Calculations with PBE in Quantum ESPRESSO 7.5 search 10 crystals that contain indium for a density of 5.3 g/cm³, within 0.2 g/cm³, one candidate at a time.

For every candidate, the mean atomic mass is available beforehand and appears in the table below.

```
candidate,structure,mean atomic mass (u)
In8CuAu,C222,118
Al7InP4N4,Cm,30
CaIn10Cd,P6/mmm,108
InP,zinc blende,73
MgAl10In,C2/m,34
InB5P6,Cm,30
GaIn3SbAs3,R3m,95
LuGa2InO6,Cm,53
InSb,wurtzite,118
GaIn2As2N,I-4m2,77
```

Earlier results for crystals that contain indium show that those with a higher mean atomic mass mostly have a higher density, and this guides the choice of the next candidate.

For the first candidate, InB5P6, the calculation gives 3.6 g/cm³.

The result falls short of the target. We turn to a crystal with a higher mean atomic mass, InP with 73 u, and obtain 4.6 g/cm³.

The linear estimate from the two latest results points to a mean atomic mass near 103 u. The closest remaining candidate is CaIn10Cd, at 108 u, which yields 6.0 g/cm³.

A straight line through the last two results puts the target at a mean atomic mass of about 90 u. Of the candidates left, GaIn3SbAs3 comes nearest with 95 u, and it gives 5.3 g/cm³.

With 5.3 g/cm³, GaIn3SbAs3 meets the target after four runs.